Search over the strain along [001] under uniaxial stress for a specified band gap in TaNbO5 (Pmn2_1)

Target: a band gap of 2.047 eV for TaNbO5 (Pmn2_1), within 0.010 eV. The setting varied is strain along [001] under uniaxial stress, and each run is carried out with PBE in CP2K. The crystal structures were relaxed beforehand with r2SCAN. Only the settings -3, -1.5, 0, +1.5 and +3 % are available for runs in this workflow.

Starting at 0 % gives a value of 2.086 eV. Too high. A single run cannot indicate the direction of change, so we try −1.5 % next, which gives 2.143 eV.

A straight line through the last two runs reaches the target at about +1.0 %. The nearest available setting is +1.5 %, which gives 2.042 eV. This meets the target of 2.047 eV within the tolerance, which concludes the search.